The minimum direct gap of Pb3SeS2 (I4/mmm) is to be brought to 0.43 eV, within 0.01 eV, by choice of the biaxial strain in the (001) plane. Runs at several settings are calculated with HSE06@PBE in GPAW. All structures had been relaxed beforehand, with PBEsol. No settings other than -1, -0.5, 0, +0.5 and +1 % are accessible for the runs.

A first run at 0 % gives 0.53 eV. This lies above the target. To see which way to go, a second run is made at -1 %, which gives 0.43 eV. With this, the target of 0.43 eV is met within the tolerance, and the search is ended.